Tuning the band gap of NaF (rock salt) by biaxial strain in the (111) plane

Goal: find the biaxial strain in the (111) plane that brings the band gap of NaF (rock salt) to 6.225 eV within 0.009 eV, using PBEsol calculations in Elk. For this check, calculations are possible at -0.75, 0, +0.75 and +1.5 % only, and I cannot add intermediate settings.

My first setting was +1.5 %, which gives 6.042 eV. I began at one end of the available settings. The value was too low, so the only settings left to try were on one side, and I continued with 0 %. It gave 6.188 eV.

Closer, but still short of the target. Going further, to −0.75 %, gives 6.225 eV. That meets the target within tolerance. I ended the search after three runs.